We require the strain along [010] under uniaxial stress that brings the volume per atom of Mg2PbTe2Se (Imm2) to 35.43 Å³ (tolerance 0.01 Å³). Runs were made with VASP 6.6.1 at the r2SCAN level. The settings that can be calculated are -1, 0, +1 and +2 %. Values in between cannot be run.

The initial run was made at 0 % and gave 35.36 Å³. With the current result too low, the search moves to +1 %, because stretching a crystal usually gives it more volume. The new value is 35.42 Å³. That lies within tolerance, and no further runs are needed.